### Picking one of the crystals of two elements by its maximum zone-centre phonon frequency without LO shift

The question here is which of 14 crystals of two elements has a maximum zone-centre phonon frequency without LO shift of 640.96 cm⁻¹, within 20.00 cm⁻¹, where the maximum zone-centre phonon frequency without LO shift is calculated with PBE in Quantum ESPRESSO one candidate at a time. Below is the mean nearest-neighbour distance of every candidate as obtained in earlier calculations.

```
candidate,structure,mean nearest-neighbour distance (Å)
CsH,CsCl type,3.3271
GaBi,zinc blende,2.7941
HfSe2,I4_1/amd,2.6546
GaAs,zinc blende,2.4878
NbW3,Cu3Au type,2.8837
YCu,CsCl type,3.0084
ZnS,P6_3mc,2.3552
HfN,NiAs type,2.2751
ZrHf,CsCl type,3.0824
RbF,zinc blende,2.7201
TlCl,Cmcm,3.0096
CaC2,I4/mmm,1.6961
SnO2,P3_121,1.9691
SrO,rock salt,2.5934
```

The choice is guided by a pattern seen in earlier results for crystals of two elements: a larger mean nearest-neighbour distance mostly comes with a lower maximum zone-centre phonon frequency without LO shift. A first calculation for TlCl gives a maximum zone-centre phonon frequency without LO shift of 100.13 cm⁻¹. Below target. The next choice is GaAs, with a smaller mean nearest-neighbour distance of 2.4878 Å. Its result is 253.55 cm⁻¹. Below target. A candidate with a smaller mean nearest-neighbour distance is taken: SnO2, mean nearest-neighbour distance = 1.9691 Å, giving 758.79 cm⁻¹. A linear estimate based on the last two results points to a mean nearest-neighbour distance of about 2.0901 Å. Among the candidates still open, HfN (2.2751 Å) is nearest, giving 638.96 cm⁻¹. This crystal meets the tolerance, and the search closes after four runs.